Here we search 13 crystals of space group Fm-3m for a maximum zone-centre phonon frequency without LO shift of 146.11 cm⁻¹. The tolerance is 20.00 cm⁻¹. We calculate one candidate after the other with r2SCAN in VASP 6.6.1.

The table below lists the volume per atom for every candidate, taken from earlier calculations.

```
candidate,volume per atom (Å³)
NbW3,16.23
Fe3Sn,13.72
V3Mo,13.84
K2PdF6,15.24
YCd3,22.66
Rb2SiF6,16.38
Cs2TeI6,46.77
AgW3,16.24
Ba2MnWO6,13.85
Ba2BiAsO6,14.49
LaSc3,27.75
Ta3Nb,18.16
Rb2VF6,17.01
```

Earlier results give us a rule of thumb for crystals of space group Fm-3m. When the volume per atom is larger, the maximum zone-centre phonon frequency without LO shift is mostly lower. This guides which candidate we try. The first candidate is LaSc3. Its maximum zone-centre phonon frequency without LO shift comes out as 187.44 cm⁻¹. The result is too high. We move to a larger volume per atom and take Cs2TeI6 (46.77 Å³). It gives 156.80 cm⁻¹. This is the crystal we were looking for.